The task is to find, among 11 films that contain arsenic, one whose electron affinity is 3.72 eV within 0.04 eV. Calculations use PBE in Quantum ESPRESSO, one crystal at a time. The band gap of each candidate, known from earlier calculations:

| candidate | crystal structure | film | band gap (eV) |
|---|---|---|---|
| CdHgAsI(11-20) | R3m | 4.6 Å | 1.969 |
| In2AsN(10-10) | – | 8 Å, N at the surface | 0.183 |
| Al2Ga2InAs5(11-20) | R3m | 4.1 Å | 1.733 |
| AlBAs2(11-20) | R3m | 9.3 Å | 0.435 |
| AlAs(110) | zinc blende | 22.3 Å | 0.984 |
| In4SbAsP2(010) | Cm | 10.9 Å | 0.716 |
| CdPb2As2(100) | Cmc2_1 | 6.7 Å | 0.205 |
| Al4GaSbAs4(11-20) | R3m | 4.1 Å | 1.743 |
| MgSiAs2(010) | Pna2_1 | 4.2 Å | 1.404 |
| GaInAsN(11-20) | R3m | 7.4 Å | 0.209 |
| GaAs(110) | zinc blende | 6.1 Å | 0.357 |

Earlier results show a pattern for films that contain arsenic. Those with a larger band gap mostly have a smaller electron affinity, which guides the next pick.

The search starts with CdPb2As2(100), which gives 3.86 eV. Too high, so next is AlBAs2(11-20), with its larger band gap (0.435 eV). It comes out at 4.48 eV. The result for AlBAs2(11-20) moved away from the target, against the rule of thumb. Band gap is not all that counts. The search goes on. To bring the value down, we move to Al4GaSbAs4(11-20), whose band gap of 1.743 eV is larger. Its result is 3.69 eV. That matches the target of 3.72 eV, so this is the crystal sought. The search ends after three runs.